Question: at what strain along [100] under uniaxial stress does the transverse strain of IrO2 (rutile) reach -0.79 %, within 0.08 %? I answered this with HSE06 calculations in the unnamed code. There are no runs outside -2, -1, +1 and +2 %, so intermediate settings cannot be checked.

Starting at -1 % gives 0.41 %.

Current result: too high. A crystal that is stretched in one direction usually shrinks across it, so the correction points one way, and +1 % is the next run. It gives -0.42 %.

A straight line through the last two runs hits the target at about +1.9 %. The nearest available setting is +2 %, which gives -0.84 %.

The target was -0.79 %, and this result is within the tolerance, which ends the search.